The aim here is to find the biaxial strain in the (010) plane for which Co2PdPtO4 (P2/m) has a volume per atom of 10.540 Å³, within 0.010 Å³, using PET-MAD-S 1.6 calculations in UPET. Runs are limited to 0, +0.75, +1.5 and +2.25 %, and no intermediate settings are available.

A first calculation is made at 0 % and gives 10.235 Å³. Physically, stretching a crystal usually gives it more volume. As the value so far is too low, the next run was made with +0.75 %, which yields 10.331 Å³. A linear estimate from the last two results places the target near +2.38 %. We therefore run at +2.25 %, the closest available setting, and obtain 10.533 Å³. The deviation from the target is now within the tolerance. In all, three runs were made.